## Finding a crystal with a given formation energy among crystals of space group Fm-3m

Which of 12 crystals of space group Fm-3m has a formation energy of −0.7845 eV/atom, within 0.0900 eV/atom? We calculate the formation energy for one candidate at a time, with PBEsol in VASP 6.6.1.

Each candidate comes with a known mean atomic mass, listed below.

| candidate | mean atomic mass (u) |
|---|---|
| KBa2BrO6 | 49 |
| Sc6TlSnB2 | 61 |
| Sc6In2CN | 53 |
| Cs2GePbCl6 | 76 |
| Ba2NiMoSe6 | 90 |
| ZnPt6Sn | 169 |
| K2SnBr6 | 75 |
| K3FeF6 | 29 |
| Ag2SeBr6 | 86 |
| Sr2LuFeO6 | 50 |
| Ba2SrIrO6 | 65 |
| HfTaIr6 | 189 |

Earlier results for crystals of space group Fm-3m show that those with a higher mean atomic mass mostly have a higher formation energy. We use this to guide the choice.

The first candidate is K2SnBr6. Its formation energy comes out as −1.3216 eV/atom.

Below the target. Next comes Ba2NiMoSe6, with a higher mean atomic mass of 90 u. It gives −0.8217 eV/atom.

This is within the tolerance of the target, and the search stops after two runs.